The density of states near the Fermi level of crystals of three elements: finding a match to a target

The task: find which of 9 crystals of three elements reaches a density of states near the Fermi level of 0.75 states/eV per atom, within 0.01 states/eV per atom, calculating one candidate at a time with LDA (VWN)+SOC in FLEUR. All structures had first been relaxed, using r2SCAN. Each candidate comes with a known mean atomic mass, listed below.

| candidate | structure | mean atomic mass (u) |
|---|---|---|
| Nb2CuRu | Cmmm | 88 |
| Ta2CuRu | Cmmm | 132 |
| Y3Mg2Sn | P-3m1 | 72 |
| Y3Mg2Zn | P-3m1 | 63 |
| Ti2CuRu | P4/mmm | 65 |
| V2RuMo | Heusler | 75 |
| Y3Mg2In | P-3m1 | 72 |
| Y3Mg2Al | P-3m1 | 57 |
| CuRuMo2 | Cmmm | 89 |

For crystals of three elements, earlier results link a higher mean atomic mass to lower values of density of states near the Fermi level in most cases, which guides the choice of candidate.

1. The first result, for Y3Mg2Zn, is 1.22 states/eV per atom.
2. This is more than the target, which points toward a higher mean atomic mass. Ta2CuRu, with 132 u, gives 0.75 states/eV per atom.

Being close enough to 0.75 states/eV per atom, this crystal ends the search.